# Searching crystals that contain oxygen for a chosen minimum direct gap

To find which of 10 crystals that contain oxygen reached a minimum direct gap of 5.3 eV, within 0.2 eV, candidates were calculated singly with PBE+D3(BJ) in GPAW.

For each candidate, the mean nearest-neighbour distance was known from previous calculations. These values are collected in the following table.

```
candidate          mean nearest-neighbour distance (Å)
Si2CO2 (I-4m2)                                  1.7251
GeO2 (P4_12_12)                                 1.7797
MoSnTeO8 (P3m1)                                 1.8023
TiO2 (CdI2 type)                                1.9737
YBiTeO2 (I4mm)                                  2.4883
SbBrO (P4/nmm)                                  2.5448
AlH3O3 (P2_1/c)                                 1.1118
BaZrI2O2 (P4mm)                                 2.6237
Bi2S2O (P4/nmm)                                 2.5065
GaCuO2 (P6_3/mmc)                               1.9072
```

Earlier results for crystals that contain oxygen showed that those with a larger mean nearest-neighbour distance mostly had a smaller minimum direct gap, and this guided the choice.

The search began with MoSnTeO8, which gave 1.5 eV.

The result fell short, so a crystal with a smaller mean nearest-neighbour distance came next. AlH3O3, at 1.1118 Å, gave 5.6 eV.

That was too high, so the next candidate had a larger mean nearest-neighbour distance: Si2CO2, with 1.7251 Å. It gave 2.8 eV.

Here the trail went cold. The wanted crystal, going by the results and the rule that had shaped the search, needed a mean nearest-neighbour distance between 1.1118 Å and 1.7251 Å. Every candidate still waiting to be tried fell outside those bounds. Of all the crystals computed, AlH3O3's value of 5.6 eV had been the closest.